### Screening crystals that contain aluminium for a desired minimum direct gap

This search covers 10 crystals that contain aluminium. The target is a minimum direct gap of 1.3 eV, within 0.1 eV, calculated with PBEsol in VASP 6.6.1 for one candidate at a time. From earlier calculations, the candidates have the following values of volume per atom.

```
candidate    structure  volume per atom (Å³)
Cs2AlAgCl6       Fm-3m                 25.71
LaYAl2S6           R32                 19.47
AlAgTe2          I-42d                 29.90
Y2AlN3              R3                 14.85
ScAl2In3N6          C2                 11.02
Al2In5As5P2        R3m                 25.85
Al2In2As3P          Cm                 24.68
Al2Ga2Sb3As         Pm                 27.43
ScAl3N4          P-43m                 11.39
Sc2Al3InN6        P31m                 12.49
```

Among crystals that contain aluminium, a larger volume per atom has in earlier results mostly gone with a smaller minimum direct gap. The search makes use of this.

1. The calculation for Y2AlN3, the first candidate, gives a minimum direct gap of 2.5 eV.
2. The value lies above the target. The next candidate has a larger volume per atom: Al2In2As3P, at 24.68 Å³, which gives 0.8 eV.
3. The result falls short of the target, so the search turns to a smaller volume per atom. With LaYAl2S6, whose volume per atom is 19.47 Å³, the value is 1.3 eV.

This matches the target of 1.3 eV within the tolerance, so the search is complete.